## Finding the share of W replaced by Mo at which HfWN2 (P-6m2) reaches a chosen lattice parameter c

For HfWN2 (P-6m2), the question is what share of W replaced by Mo gives a lattice parameter c of 5.5770 Å, within 0.0090 Å. Runs at different settings were calculated in VASP 6.6.1 with r2SCAN. Only a fixed set of settings is available for the runs, namely 0, 33.3, 66.7 and 100 %.

The first run, at 33.3 %, gives 5.7084 Å. This is too high, and one run alone does not show which way to go, so a second run is made at 100 %. It gives 5.5761 Å.

This meets the target of 5.5770 Å within the tolerance, and the search ends. If the runs are interpolated, the setting for exactly 5.5770 Å comes out as about 99.5 %.